## A crystal with the wanted minimum optical phonon frequency among crystals with the antifluorite structure

To find which of 11 crystals with the antifluorite structure reaches a minimum optical phonon frequency of 184.5 cm⁻¹ (within 6.0 cm⁻¹), I calculated candidates one after the other using PBE in VASP.

For each candidate, the mean nearest-neighbour distance is known from previous calculations:

| candidate | mean nearest-neighbour distance (Å) |
|---|---|
| Mg2Sn | 2.948 |
| Cu2Ru | 2.488 |
| Na2S | 2.840 |
| Cs2S | 3.563 |
| Na2Se | 2.961 |
| Al2Pt | 2.574 |
| Ta2Ni | 2.576 |
| Na2Te | 3.170 |
| Na2O | 2.422 |
| Rb2S | 3.393 |
| Zn2Pt | 2.588 |

For crystals with the antifluorite structure, previous results suggest that the mean nearest-neighbour distance and the minimum optical phonon frequency mostly move in opposite directions. Candidates with a larger mean nearest-neighbour distance should therefore have a lower minimum optical phonon frequency, and I chose on that basis.

1. The first candidate was Na2Te, and its minimum optical phonon frequency came out as 133.5 cm⁻¹.
2. The value was below the target. Going to a smaller mean nearest-neighbour distance meant Mg2Sn, at 2.948 Å, which gave 183.8 cm⁻¹.

That puts it within the tolerance, so I stopped the search with this crystal.